We look for a crystal among 8 crystals that contain arsenic whose band gap is 1.024 eV, to within 0.090 eV. Candidates are calculated one by one with mTASK in VASP. All crystal structures were first relaxed with PBEsol, and the calculations were then done on those structures.

For all candidates the mean atomic mass is already known. It is listed here.

| candidate | structure | mean atomic mass (u) |
|---|---|---|
| Zn3Al3AsP2S3 | Cm | 42.5 |
| Ga2AgAsSeS | C222_1 | 72.2 |
| Ga2AgAsS2 | I-4m2 | 64.4 |
| Li2Mg2BiAs | P-4m2 | 57.7 |
| Zn4Ge2SnPbAs8 | C2 | 83.3 |
| Zn3Al3As2PS3 | Cm | 46.2 |
| LiMgAs | half-Heusler | 35.4 |
| ZnAlAsS | R3m | 49.8 |

We rely on a trend seen in earlier results for crystals that contain arsenic. Those with a higher mean atomic mass mostly have a smaller band gap.

For the first candidate, Zn3Al3As2PS3, the band gap comes out as 3.214 eV.

Since the result exceeds the target, the next choice is Zn4Ge2SnPbAs8, whose mean atomic mass of 83.3 u is higher. It yields 0.515 eV.

A linear estimate from the last two results points to a mean atomic mass of about 76.3 u. The closest candidate left is Ga2AgAsSeS, at 72.2 u. It gives 1.212 eV.

The search ends here without a match. Judging by the results so far and the rule that guided the search, the crystal we are looking for should have a mean atomic mass between 72.2 u and 83.3 u, but none of the candidates not yet computed falls in that range. The closest result came from Ga2AgAsSeS, at 1.212 eV.